The task is to locate the strain along [001] under uniaxial stress for which the band gap of Sr2PdO3 (Immm) equals 0.475 eV, with a tolerance of 0.008 eV. All runs use r2SCAN in VASP. Calculations are available only at -1, 0, +1 and +2 %, so the question can be answered only for these settings.

For the first run, at 0 %, the value obtained is 0.532 eV. Too high a value after one run leaves the direction open, so +1 % is tried next and gives 0.475 eV. With this value inside the tolerance, no further runs are needed.